### Selecting from crystals of two elements for a required onset of strong absorption

The question here is which of 11 crystals of two elements has an onset of strong absorption of 2.5 eV, within 0.1 eV. We calculate the onset of strong absorption for one candidate at a time, using r2SCAN in VASP.

The table below gives the band gap for each candidate, taken from earlier calculations.

| candidate | structure | band gap (eV) |
|---|---|---|
| MgP4 | P2_1/c | 0.776 |
| BAs | zinc blende | 1.377 |
| PbSe2 | Pbcn | 0.294 |
| Al4C3 | R-3m | 1.689 |
| Ga2S3 | Cc | 2.332 |
| TeO2 | P4_12_12 | 3.422 |
| BP | zinc blende | 1.438 |
| GaN | zinc blende | 2.119 |
| TiSe2 | Pbcn | 0.188 |
| Mg2Si | antifluorite | 0.443 |
| In3Fe | P4_2/mnm | 0.373 |

Earlier results for crystals of two elements show that those with a larger band gap mostly also have a higher onset of strong absorption. We used this to guide the choice of candidates.

First we calculate BP and obtain 3.8 eV.

The result is above the target. We therefore pick In3Fe, whose band gap is smaller at 0.373 eV, and obtain 0.7 eV.

A linear estimate from the last two results gives a band gap of about 0.991 eV. The closest remaining candidate is MgP4, at 0.776 eV. It gives 2.5 eV.

This is the crystal we were looking for, so the search ends here.